For ZrHfSi2O8 (I-4m2), the biaxial strain in the (001) plane giving a density of 5.680 g/cm³ within 0.010 g/cm³ is sought by calculation (PET-MAD-S 1.6, UPET). Available settings for the runs: -0.8, 0, +0.8 and +1.6 %. No other values can be run.

First run at 0 %: 5.779 g/cm³. Value too high at this point. Because stretching a crystal usually lowers its density, the correction points toward +1.6 %. Run at +1.6 %: 5.649 g/cm³. The results at 0 % and +1.6 % enclose the target. At +0.8 %, in between, the value is 5.714 g/cm³. +0.8 % and +1.6 % are adjacent settings. The target 5.680 g/cm³ lies between their results, but neither is within tolerance. Closest: +1.6 %, with 5.649 g/cm³. Linear interpolation between the two reaches the target at about +1.22 %.